The task is to find, among 14 crystals of space group Cm that contain oxygen, one with a minimum direct gap of 2.950 eV within 0.040 eV. Candidates are calculated one by one with r2SCAN in VASP. Before these calculations, the structures had been relaxed with rev-vdW-DF2.

Known values of the mean atomic mass for all candidates:

```
candidate  mean atomic mass (u)
Mg2CdGeO4                 37.21
MgSnO2                    43.75
SnPbO2                    89.48
Mg2GeSnO4                 37.99
ZnSn3O4                   60.69
GeSn7O8                   64.47
ZnGeSn2O4                 54.93
Mg3GeO4                   26.19
GePbO2                    77.96
GePb7O8                  103.19
Mg2GePbO4                 49.05
MgGeO2                    32.23
ZnSnO2                    54.02
Ge3Pb5O8                  86.37
```

The search is guided by a trend seen in earlier results for crystals of space group Cm that contain oxygen: where the mean atomic mass is higher, the minimum direct gap is mostly smaller.

For the first candidate, GePbO2, the minimum direct gap comes out as 1.888 eV.

This is too low, so the next candidate has a lower mean atomic mass: MgGeO2, at 32.23 u. It gives 2.287 eV.

The result is too low. A crystal with a lower mean atomic mass follows, Mg3GeO4 at 26.19 u, and gives 2.960 eV.

This crystal meets the target of 2.950 eV within the tolerance and is the one that was looked for.